We sought the pressure at which the lattice parameter a of HfTi2VSi4 (Pmm2) reaches 3.5372 Å, within 0.0020 Å, using r2SCAN calculations in VASP 6.6.1. Only the settings 0, 2, 4 and 8 GPa are accessible in the present set of runs.

Our initial setting of 4 GPa gives 3.5520 Å.

At this stage the result was too high. It is known that pressure usually shortens the lattice parameters, so 8 GPa was chosen next, giving 3.5368 Å. No further settings were tried, as this value falls within the tolerance. The search thus required two runs.